## Crystals that contain vanadium screened for density

The task is to find, among 11 crystals that contain vanadium, one with a density of 8.10 g/cm³, within 0.20 g/cm³. Candidates are calculated one by one with SevenNet-0 in SevenNet 0.13.0.

The table lists the mean atomic mass of each candidate, which is already known:

| candidate | structure | mean atomic mass (u) |
|---|---|---|
| VMoN2 | P4/mmm | 43.73 |
| HfV3N4 | P4/mmm | 48.42 |
| Ti2V2WMo | C2/m | 79.57 |
| TiTaVN3 | P-6 | 53.63 |
| Hf2TiVO8 | P2/m | 48.65 |
| KVS2 | R3m | 38.54 |
| VInB2O6 | R-3 | 28.34 |
| V2O3 | Pnma | 29.98 |
| VIrO3 | R3c | 58.23 |
| ZrTi2TaVN5 | Imm2 | 48.89 |
| TaVN2 | Amm2 | 64.98 |

For crystals that contain vanadium, mean atomic mass and density mostly rise together in earlier results. A higher mean atomic mass thus points to a higher density. This rule is limited to crystals that contain vanadium.

We start with VInB2O6, which gives 4.64 g/cm³. Since the result is too low, the next choice is ZrTi2TaVN5, with a higher mean atomic mass of 48.89 u. The calculation gives 7.88 g/cm³. Below target. We move to a higher mean atomic mass and calculate TiTaVN3, at 53.63 u. This gives 8.27 g/cm³. Its result meets the target of 8.10 g/cm³. This crystal is the answer.